### A crystal with the wanted longitudinal speed of sound among crystals that contain magnesium

To find which of 10 crystals that contain magnesium reaches a longitudinal speed of sound of 7.2 km/s (within 0.1 km/s), I calculated candidates one after the other using PBEsol in the unnamed code. From calculations done before, the mean nearest-neighbour distance of each candidate is as follows:

| candidate | mean nearest-neighbour distance (Å) |
|---|---|
| Mg3Te2Se (P3m1) | 2.676 |
| Mg2V2O7 (C2/m) | 1.776 |
| NaMgF3 (cubic perovskite) | 2.115 |
| MgCdHg3Se5 (Imm2) | 2.624 |
| MgZnCd2O4 (P-4m2) | 2.033 |
| Ca2Mg4Te3S3 (C2/m) | 2.704 |
| Mg2Sc6O (Fm-3m) | 2.422 |
| MgZr2As3Cl (P4/mmm) | 2.632 |
| Mg6Se5S (P-62m) | 2.671 |
| MgCdTe2 (I-42d) | 2.792 |

Earlier results for crystals that contain magnesium show that those with a larger mean nearest-neighbour distance mostly have a lower longitudinal speed of sound, so I used that to guide the choice.

First up was MgZnCd2O4, with a result of 5.2 km/s.

Since the result was too low, I moved to a crystal with a smaller mean nearest-neighbour distance, Mg2V2O7 (1.776 Å), and got 7.2 km/s.

Since this is within the tolerance, this crystal is the answer, found after two runs.